Finding the strain along [0001] under uniaxial stress that gives TaCrWC (P-3m1) the wanted volume per atom

The question here is at which strain along [0001] under uniaxial stress the volume per atom of TaCrWC (P-3m1) reaches 13.032 Å³, within 0.010 Å³. Calculations with PET-MAD-S 1.6 in UPET are used to answer it. Runs are possible at -2.4, -1.2, 0, +1.2 and +2.4 % and at no other setting.

Starting at 0 %, the calculation gives 13.079 Å³.

So far the result is too high. It is known that stretching a crystal usually gives it more volume, and this points to −2.4 % as the next setting. That run gives 12.975 Å³.

The straight line through the last two points crosses the target at about −1.1 %. Running at −1.2 %, the closest available setting, gives 13.027 Å³.

That is within the accepted range of the target, so the search finishes here.